This search runs through 9 crystals of space group I-4 that contain tellurium, one calculation at a time, until one has an elastic constant C12 of 19.21 GPa, within 0.40 GPa. All calculations use SevenNet-l3i5 in SevenNet.

Earlier calculations already provide the formation energy of each candidate, as listed below.

```
candidate,formation energy (eV/atom)
CdHg4Te4Se,-0.2349
ZnGaInTe4,-0.3955
Sc2CdTe4,-0.8338
AlGaCdTe4,-0.4388
AlTlCdTe4,-0.3493
MgHg4Te4Se,-0.3145
AlInCu2Te4,-0.3187
ZnHg4Te4Se,-0.2389
ScAlCdTe4,-0.6606
```

In earlier results for crystals of space group I-4 that contain tellurium, the formation energy and the elastic constant C12 have mostly risen together, so that a higher formation energy meant a higher elastic constant C12. The search follows this trend. Starting with CdHg4Te4Se, we find an elastic constant C12 of 26.34 GPa. The last result lies above the target, which calls for a lower formation energy. The candidate AlGaCdTe4, at -0.4388 eV/atom, yields 14.62 GPa. A straight line through the last two results puts the target at a formation energy of about -0.3589 eV/atom. Of the candidates left, AlTlCdTe4 comes nearest (-0.3493 eV/atom), and it gives 19.38 GPa. The target of 19.21 GPa has now been reached closely enough, and this crystal ends the search after three runs.